The question was which of 11 crystals of space group P4/nmm that contain molybdenum has a mean nearest-neighbour distance of 2.7419 Å, within 0.0400 Å. We calculated the mean nearest-neighbour distance for one candidate at a time with r2SCAN in the unnamed plane-wave code.

For each candidate, the mean atomic mass was known beforehand:

| candidate | mean atomic mass (u) |
|---|---|
| TaMoN | 97.0 |
| AgMo | 101.9 |
| TaMo | 138.4 |
| TiCuMo | 69.1 |
| TiMo2N | 63.4 |
| WMoO6 | 47.0 |
| ZrMoN2 | 53.8 |
| RuMoN | 70.3 |
| ReMoO6 | 47.3 |
| NbMo | 94.4 |
| MoSiAs | 66.3 |

For crystals of space group P4/nmm that contain molybdenum, earlier results indicated that the mean nearest-neighbour distance is mostly larger where the mean atomic mass is higher. The choice was guided by this. First calculated was AgMo, with a mean nearest-neighbour distance of 2.6858 Å. Since the result was too low, we chose TaMo, with a higher mean atomic mass (138.4 u). Its result was 2.7613 Å. This crystal met 2.7419 Å, which ended the search after two runs.